### Target basal-plane product of resistivity and mean free path among crystals of space group P-3m1 that contain carbon

A basal-plane product of resistivity and mean free path of 13.132 ×10⁻¹⁶ Ω m², within 0.600 ×10⁻¹⁶ Ω m², is looked for among 12 crystals of space group P-3m1 that contain carbon. Candidates are calculated singly with PBEsol in the unnamed plane-wave code. The volume per atom of each candidate, known from earlier calculations, is listed in the table below.

| candidate | volume per atom (Å³) |
|---|---|
| Zr2TiC3 | 11.796 |
| Ta2NbC3 | 10.967 |
| ZrHf2CN2 | 11.827 |
| TiNbC2 | 11.076 |
| Hf2CN | 11.871 |
| Nb2VC3 | 10.277 |
| Hf2NbCN2 | 11.370 |
| HfTi2C2N | 10.477 |
| VMoC2 | 9.691 |
| TaNb2C3 | 10.991 |
| ZrTa2C3 | 11.464 |
| HfW2C3 | 10.789 |

For crystals of space group P-3m1 that contain carbon, earlier results indicate that the basal-plane product of resistivity and mean free path is mostly larger when the volume per atom is larger. This trend was applied when selecting candidates.

1. A first calculation for Hf2CN yields 21.547 ×10⁻¹⁶ Ω m².
2. Too high a value is found, so the search moves to a smaller volume per atom. For TaNb2C3, with 10.991 Å³, 7.782 ×10⁻¹⁶ Ω m² is obtained.
3. Following a straight line through the last two results, a volume per atom of about 11.333 Å³ should fit. Hf2NbCN2, with 11.370 Å³, is the nearest remaining and gives 8.009 ×10⁻¹⁶ Ω m².
4. The result is below the target. ZrHf2CN2, whose volume per atom is larger (11.827 Å³), is calculated next, and 8.432 ×10⁻¹⁶ Ω m² is obtained.

Search outcome: no match. According to the guiding rule and the values computed so far, the wanted crystal should have a volume per atom in the range 11.827 Å³ to 11.871 Å³. No candidate left untested falls within this range. The closest value, 8.432 ×10⁻¹⁶ Ω m², was given by ZrHf2CN2.